Calculations in VASP with SCAN give the ionisation energy of one candidate at a time. The search covers 13 single layers. The target is 7.1 eV, within 0.1 eV. The structures were relaxed beforehand with PBE+D3(BJ), a different method. The band gap of every candidate is known from earlier calculations. Here they are.

```
candidate	band gap (eV)
SnS2	1.9
BiSbTeSe2	1.0
BiSbTe2Se	0.9
MoS2	1.9
CdCl2	4.6
WS3	1.3
BiSbTe3	0.9
Bi2Te2Se	1.0
ZrHf2S6	1.5
MoSe2	1.7
WMoS4	1.9
ZrS2	1.4
Sb2S3	1.5
```

Earlier results for single layers show a trend. Those with a larger band gap mostly have a higher ionisation energy. This guides the choice.

The first candidate is BiSbTe2Se. Its ionisation energy comes out at 5.2 eV. Below target, so the search turns to a larger band gap. SnS2 has 1.9 eV and gives 7.1 eV. It meets the tolerance. This crystal is the answer, found after two runs.